Using AM05 in Quantum ESPRESSO, we calculate the ionisation energy of 8 films that contain silicon one by one until we find an ionisation energy of 4.567 eV within 0.100 eV. Before the calculations, all structures were relaxed with a different method, PBEsol. The table below lists the band gap for each candidate, taken from earlier calculations.

| candidate | crystal structure | film | band gap (eV) |
|---|---|---|---|
| SiO2(100) | P4_12_12 | 10.1 Å | 2.340 |
| Mg2Si(111) | – | 15 Å, Mg at the surface | 0.374 |
| ZnSiN2(11-20) | R3m | 9.2 Å | 1.198 |
| Si3Ge(11-20) | R3m | 7.8 Å, H-capped | 1.131 |
| TiSiO4(001) | P2_1 | 4.8 Å | 1.061 |
| CsSi(001) | Cmcm | 7.8 Å | 0.318 |
| SiGe(110) | zinc blende | 9.8 Å, H-capped | 0.989 |
| Mg3BeSi2(111) | – | 15 Å, Be at the surface | 0.209 |

Previous results for films that contain silicon indicate that the ionisation energy is mostly higher when the band gap is larger. That helps us choose among the candidates.

Starting with CsSi(001), we find an ionisation energy of 2.218 eV. The result is below target, so Si3Ge(11-20), with a larger band gap of 1.131 eV, is next. It gives 4.552 eV. This is the crystal that meets the target of 4.567 eV, so the search is complete.